We look for the pressure at which the electronic permittivity of Be4TeO7 (F-43m) reaches 3.335, within 0.005, using PBEsol in VASP. Runs can only be done at 0, 3, 6 and 12 GPa.

Starting at 0 GPa, the calculation yields 3.389.
Because the first run already sat at one end of the range and came out too high, the search can only move to one side. With 6 GPa, the result is 3.334.
The target of 3.335 is thus met within the tolerance after two runs.